Searching over the biaxial strain in the (0001) plane for a wanted density of SiSn7 (P3m1)

We vary the biaxial strain in the (0001) plane for SiSn7 (P3m1). The goal is a density of 5.51 g/cm³, within 0.01 g/cm³. The calculations use PBEsol in VASP. The runs are limited to -1.5, -0.75, 0, +0.75 and +1.5 %.

The first run is at 0 %. It gives 5.43 g/cm³. So far the result is too low. Since stretching a crystal usually lowers its density, we move to -0.75 %. The result is 5.49 g/cm³. The result moved toward the target and stopped short. The next setting is -1.5 %, further on. It yields 5.55 g/cm³. The target, 5.51 g/cm³, falls between the results for -1.5 % and -0.75 %. No setting lies between these two. Neither result is close enough. The best available is -0.75 %, which gives 5.49 g/cm³. Linear interpolation puts the target at about -1.00 %.